The question here is which biaxial strain in the (10-10) plane gives In6As5N (P31m) a mean nearest-neighbour distance of 2.442 Å, within 0.001 Å. I calculated it with PBEsol in VASP. Runs are possible at -1, -0.5, 0, +0.5 and +1 % and at no other settings.

Starting at 0 %, I get 2.433 Å. The result so far is too low. Since stretching a crystal usually moves its atoms apart, I moved to +0.5 %, which gives 2.438 Å. Drawing a straight line through the last two results puts the target near +0.90 %. So next is +1 %, giving 2.442 Å. This meets the target of 2.442 Å within the tolerance, and I stopped after three runs.

The table below lists every run from this page in the order they were done.

| strain (%) | mean nearest-neighbour distance (Å) |
|---|---|
| 0 | 2.433 |
| 0.5 | 2.438 |
| 1 | 2.442 |